We want the mean nearest-neighbour distance of Ge3C (P3m1) to come to 2.12 Å, within 0.01 Å, and ask which thickness of a film with (11-20) faces achieves this. The answer comes from PET-OMAD-S calculations in UPET. The choice is restricted to 3.6, 5.4, 7.2 and 9 Å, since these are the only settings at which a run can be made.

We begin at 9 Å and obtain 2.14 Å. An extreme setting was used first, and it produced a value above what we want. The search can only go one way from there. The next run, with 5.4 Å, gives 2.10 Å.

With the target between the values at 5.4 Å and 9 Å, the next setting is 7.2 Å. There we find 2.12 Å. This result lies within the tolerance, which completes the search.